The question is at which strain along [111] under uniaxial stress the uniaxial stress of LiTi4CuS8 (F-43m) reaches -1.0 GPa, to within 0.2 GPa. We answer it by calculation with GFN1-xTB in tblite. We should keep in mind that runs can only be made at the following settings: -2, -1, +1 and +2 %.

Starting at +1 %, we find 0.9 GPa.

The value so far is too high. Since more stretching needs more tensile stress, the next setting should lie on the side this indicates, and so we take -2 %, which gives -1.7 GPa.

A straight line through the last two runs reaches the target at about -1.2 %. The nearest available setting is -1 %, and it gives -0.9 GPa.

That meets the tolerance, and we can stop after three runs.